The biaxial strain in the (001) plane at which Al2Cu (C2/m) attains a chosen in-plane stress

Here the question is at which biaxial strain in the (001) plane the in-plane stress of Al2Cu (C2/m) comes to -3.6 GPa (within 0.4 GPa). Calculations with EAM in LAMMPS provide the answer. Runs are available at -1, -0.5, +0.5 and +1 % and at no other settings.

At +1 %, the starting point, the result is 3.4 GPa. The value so far is too high. Since more stretching needs more tensile stress, the next run moved to -0.5 %, which gave -1.8 GPa.

From a straight line through the last pair of results, the target should be reached near -1.02 %. The nearest setting available to us is -1 %, and it yields -3.6 GPa. This meets the target of -3.6 GPa within the tolerance, which concludes the search.